Search over biaxial strain in the (001) plane for a target mean nearest-neighbour distance in Nb3Rh (Pm-3n)

Calculations with PET-OMAD-S in UPET serve to locate the biaxial strain in the (001) plane at which Nb3Rh (Pm-3n) reaches a mean nearest-neighbour distance of 2.6357 Å, within 0.0020 Å. Only the settings -1.6, -0.8, 0, +0.8 and +1.6 % were available for the runs.

The search begins at 0 %, with a result of 2.6305 Å. It is known that stretching a crystal usually moves its atoms apart. With the current value too low, this points to +1.6 %, and the result there is 2.6396 Å. According to a straight line through the two latest runs, the target should be met near +0.91 %. The nearest setting, +0.8 %, gives 2.6349 Å. That run, at +0.8 %, reaches 2.6349 Å and so meets the target. In total, three runs were needed.